### Screening of crystals of space group Cmm2 that contain oxygen by density

Target for this search: a density of 8.463 g/cm³, within 0.200 g/cm³, among 8 crystals of space group Cmm2 that contain oxygen. The candidates are calculated one by one with PBEsol in VASP 6.6.1. The candidates and their known values of the mean atomic mass are listed below.

```
candidate   mean atomic mass (u)
NbVIr2O8                   54.69
V2MoO8                     29.62
HfTi2Pb3O9                 69.32
Nb2MoO8                    37.25
ZrTi2TaO8                  41.32
Zr2HfTiO8                  44.73
Ta2MoO8                    53.26
HfTi2WO8                   48.84
```

Earlier results for crystals of space group Cmm2 that contain oxygen show that those with a higher mean atomic mass mostly have a higher density. This trend guides the choice of candidates here.

Starting with V2MoO8, the result was 3.832 g/cm³. The value lies below the target. The next calculation was for HfTi2Pb3O9, which has a higher mean atomic mass (69.32 u), and the result was 8.832 g/cm³. Too high. Following the rule of thumb, NbVIr2O8 was chosen next for its lower mean atomic mass of 54.69 u, and it gave 8.523 g/cm³. This identifies the crystal in question, and no further candidates were examined.